Using the thickness of a film with (10-11) faces to reach a given electron affinity for MgSiO3 (R-3)

Using Quantum ESPRESSO with LDA, we search for the thickness of a film with (10-11) faces at which the electron affinity of MgSiO3 (R-3) equals 2.41 eV within 0.02 eV. Calculations are possible at 3.9, 7.8, 11.7 and 15.6 Å, but not at any setting in between.

The first calculation is made at 3.9 Å and gives 2.66 eV.

At the extreme setting the value is too high. With no setting further out to try, the search has to continue on the opposite side, and 7.8 Å is the next candidate. Its result is 2.47 eV.

We are getting closer but have not yet reached the target. A run further on, at 15.6 Å, gives 2.36 eV.

The target lies between the results at 7.8 Å and 15.6 Å, so the next run is at 11.7 Å, between the two. It gives 2.40 eV.

This is within the tolerance, so the search stops here.

Below is a summary of all the runs, kept in the order in which they were made.

```
thickness (Å)  electron affinity (eV)
3.9                              2.66
7.8                              2.47
15.6                             2.36
11.7                             2.40
```